Among 15 crystals of space group R3, we want one whose band gap comes to 0.963 eV, within 0.100 eV. Calculations run one candidate at a time with PBEsol in GPAW. The geometries come from an earlier relaxation with PBE. The mean atomic mass of each candidate is known beforehand and is shown below.

```
candidate   mean atomic mass (u)
ScTiBi2O6                   60.7
Li2TaNbS6                   48.0
ScAlGaInO6                  35.2
Si3C                        24.1
Sc2AlBiO6                   42.2
GaFe3O6                     33.3
MgZnSiGeO6                  28.6
MnCoRu2O6                   41.2
TiFe2BiO6                   46.5
Co3PdSi4                    49.4
NaLiNbPS6                   34.6
Zr3Sn3N8                    53.0
InFe3O6                     37.8
Pd4Te3S5                    80.7
Al3GaO6                     24.7
```

In earlier results for crystals of space group R3, the ones whose mean atomic mass is higher mostly have a band gap that is smaller, so the mean atomic mass is a useful guide here.

First up is MgZnSiGeO6, with a band gap of 3.294 eV. The value lies above the target, and Zr3Sn3N8, whose mean atomic mass of 53.0 u is higher, is tried next. The result is 0.946 eV. That matches the target of 0.963 eV, and the search ends after two runs.